Selecting from crystals that contain boron a crystal with a wanted maximum zone-centre phonon frequency without LO shift

Exercise: which of 15 crystals that contain boron has a maximum zone-centre phonon frequency without LO shift of 723.4 cm⁻¹, within 30.0 cm⁻¹? The maximum zone-centre phonon frequency without LO shift is calculated with GFN1-xTB in tblite 0.8.0, one candidate at a time. From earlier calculations, the candidates have the following values of mean nearest-neighbour distance.

| candidate | mean nearest-neighbour distance (Å) |
|---|---|
| B3AsN2 (Cm) | 1.558 |
| BAs (wurtzite) | 2.037 |
| In3BAs2P2 (Pmm2) | 2.312 |
| B6AsN5 (P-62m) | 1.510 |
| Al2GaInBP5 (R3m) | 2.305 |
| AlB7P2N6 (Pm) | 1.603 |
| B3AsP2 (Pmm2) | 1.991 |
| B2PN (Amm2) | 1.572 |
| AlB3As2P2 (Pmm2) | 1.972 |
| BN (P6_3/mmc) | 1.446 |
| AlB5As6 (Amm2) | 1.967 |
| B4SbAsP2 (Pmm2) | 2.025 |
| AlB5P3N3 (C2) | 1.614 |
| B3AsP2 (I-4m2) | 1.994 |
| In3BAs2P2 (Cm) | 2.312 |

Earlier results for crystals that contain boron show that a larger mean nearest-neighbour distance mostly goes with a lower maximum zone-centre phonon frequency without LO shift. This guides the choice.

We start with B3AsP2 (Pmm2): 763.0 cm⁻¹.

This is too high, so a crystal with a larger mean nearest-neighbour distance comes next: B4SbAsP2, with a mean nearest-neighbour distance of 2.025 Å. It gives 743.0 cm⁻¹.

The search ends here: this crystal is the one sought, after two runs.